### Which share of Ni replaced by Ag gives MgNiSb (half-Heusler) the volume per atom we want?

The goal is to find the share of Ni replaced by Ag that brings the volume per atom of MgNiSb (half-Heusler) to 18.004 Å³, with a tolerance of 0.200 Å³. Each run is a PBEsol calculation in VASP 6.6.1. In this exercise, calculations are limited to 0, 25, 50, 75 and 100 %.

Our first run is at 25 %. The result is 19.130 Å³. That is too high. One run does not show which way to go, so the second run is at 50 %. It gives 20.229 Å³. This step took us further from the target, so we go to the other side, to 0 %, and get 18.106 Å³. We are within the tolerance now, so the search stops here after three runs.